### Search over share of Ba replaced by Sr for a target mean nearest-neighbour distance of Ba3TiMoO8 (R3m)

The aim was to find the share of Ba replaced by Sr at which the mean nearest-neighbour distance of Ba3TiMoO8 (R3m) reached 1.97 Å, within 0.01 Å. Each run was a PBEsol calculation in VASP. Only 0, 33.3, 66.7 and 100 % were available as settings for the runs.

The first run, at 33.3 %, gave 1.95 Å. The value fell short of the target, and one run alone gave no direction. A run at 0 % followed and gave 1.97 Å. That value was close enough to 1.97 Å, and the search stopped there, having taken two runs.